Among 11 crystals that contain tin, we look for a volume per atom of 9.656 Å³ within 0.400 Å³. Candidates are run one after another with MACE-MPA-0 in MACE. For guidance, the known mean atomic mass of every candidate is listed here.

```
candidate	structure	mean atomic mass (u)
TiSnO4	P2_1/c	38.43
Mn3CuAu2Sn2	Amm2	107.47
CoAg2Sn	F-43m	98.35
CuPd3Sn4	P-3m1	107.21
CdSnAs2	R-3m	95.24
Mn2HgSn	Pmmm	107.29
ZnSnO2	R-3m	54.02
Mg2HfSnO6	P4/mmm	44.18
GeSnO4	Pmn2_1	42.56
Si2GeSnO8	Pmmm	31.29
Cu2AgSn	F-43m	88.42
```

Guiding the search is a trend seen earlier in crystals that contain tin, whose members with a higher mean atomic mass mostly show a larger volume per atom.

Starting from CuPd3Sn4, the calculated volume per atom is 20.483 Å³. The value lies above the target. Next is Si2GeSnO8, whose mean atomic mass of 31.29 u is lower, and it gives 9.581 Å³. This crystal is the one sought, so the search ends after two runs.